For Ti3Al2Cu2 (I4mm), we look for the biaxial strain in the (001) plane that brings the density to 5.251 g/cm³, within 0.009 g/cm³. Each run uses MACE-MPA-0 in MACE. The settings we can actually compute are -4.5, -3, -1.5 and 0 %, and that is the full list.

We begin with 0 %, which gives 5.180 g/cm³. Right now we are too low. Here the physics helps: stretching a crystal usually lowers its density. That points us to −3 %, which gives 5.306 g/cm³. A straight line through the last two runs hits the target at about −1.7 %. The nearest setting we can use is −1.5 %, and it gives 5.247 g/cm³. That is within the tolerance, so we stop here after three runs.